## Exercise: screening crystals of space group P-3m1 that contain germanium for a target density of states near the Fermi level

There are 8 candidates, all of them crystals of space group P-3m1 that contain germanium. We want one with a density of states near the Fermi level of 0.31 states/eV per atom, accurate to 0.02 states/eV per atom. The calculations use PBE, run in CP2K.

Earlier calculations provide one number per candidate, the mean nearest-neighbour distance. The table shows them.

| candidate | mean nearest-neighbour distance (Å) |
|---|---|
| CaAl2Ge2 | 2.664 |
| SrAl2Ge2 | 2.713 |
| LaAl2Ge2 | 2.698 |
| Ru2Ge3 | 2.565 |
| YAl2Ge2 | 2.651 |
| GeSn | 2.668 |
| Ni2Ge3 | 2.500 |
| Pt2Ge3 | 2.598 |

Earlier results for crystals of space group P-3m1 that contain germanium show a trend. Those with a larger mean nearest-neighbour distance mostly have a lower density of states near the Fermi level. We use this to guide the choice. The search begins with Ru2Ge3, which gives 0.53 states/eV per atom. This is too high. So we choose a crystal with a larger mean nearest-neighbour distance: YAl2Ge2, with 2.651 Å. It gives 0.30 states/eV per atom. That is close enough to 0.31 states/eV per atom. This crystal is our answer.